Which of these 9 crystals of four elements has a maximum zone-centre phonon frequency without LO shift of 316 cm⁻¹, within 20 cm⁻¹? I answered this with PET-OMAD-S calculations in UPET, one candidate after another. Below are the candidates with their known mean atomic mass.

```
candidate   structure  mean atomic mass (u)
ZrSi3Ge2C2       P3m1                 43.10
TiVCN          P4/mmm                 31.21
YScIn4N6           Cm                 56.43
Ge4SnPb4C         R3m                125.00
SiGeSn2N4      Pmc2_1                 49.27
Sc3AlInN5         R3m                 34.67
ZrHfRu2Sb2        R3m                119.23
ZrTaSiGe         Pmm2                 93.22
BaScAg2Sb4       P4mm                110.63
```

I rely on a trend seen in earlier results for crystals of four elements: those with a higher mean atomic mass mostly have a lower maximum zone-centre phonon frequency without LO shift. My first calculation is for ZrSi3Ge2C2. The result is 795 cm⁻¹. That is too high, so I take a crystal with a higher mean atomic mass: BaScAg2Sb4, with 110.63 u. It gives 175 cm⁻¹. Drawing a straight line through the two most recent results, the target corresponds to a mean atomic mass of roughly 95.27 u. Of the candidates left, ZrTaSiGe (93.22 u) is nearest, and its result is 370 cm⁻¹. I made three runs in total and stop here. The mean atomic mass of the wanted crystal should lie between 93.22 u and 110.63 u, according to the results and the guiding rule, yet no candidate left to try falls between those values. The closest I came was 370 cm⁻¹, for ZrTaSiGe.